This search looks for the pressure giving KNi2Se2 (I4/mmm) a density of states near the Fermi level of 1.190 states/eV per atom, with a tolerance of 0.007 states/eV per atom. Each run is a PBE calculation in CP2K. Runs can only be done at 0, 1.5, 3 and 4.5 GPa. Nothing in between is available.

We begin at 0 GPa, which gives 1.247 states/eV per atom.

Value too high on the first run, at the limit of the range. With only one side left to try, 3 GPa is the obvious next step. It returns 1.139 states/eV per atom.

By a linear estimate the target sits at about 1.6 GPa, so the next run is at the nearest available setting, 1.5 GPa. Result: 1.186 states/eV per atom.

Inside the tolerance, so no further runs are needed. Three runs in all.